Which of 9 crystals of space group I4mm that contain silicon has a formation energy of -0.88 eV/atom, within 0.03 eV/atom? Candidates are calculated one at a time with PBEsol in CP2K.

From earlier calculations, the volume per atom of each candidate is known. The values are given in the following table.

```
candidate   volume per atom (Å³)
NbW2Si3Ge3                  14.7
TaSiGe                      15.4
LaRhSi3                     17.9
CoW2Si3Ge3                  13.8
CoIrRuSi6                   14.3
VW2Si3Ge3                   14.1
LaIrSi3                     18.0
TaW2Si3Ge3                  14.7
CoPtRuSi6                   14.5
```

Earlier results for crystals of space group I4mm that contain silicon show that those with a larger volume per atom mostly have a lower formation energy. This was used to guide the choice.

The first candidate is CoPtRuSi6, with a formation energy of -0.45 eV/atom. Since the value is too high, the next candidate should have a larger volume per atom. LaRhSi3 (17.9 Å³) is chosen and gives -0.87 eV/atom. This crystal is therefore the one that was looked for.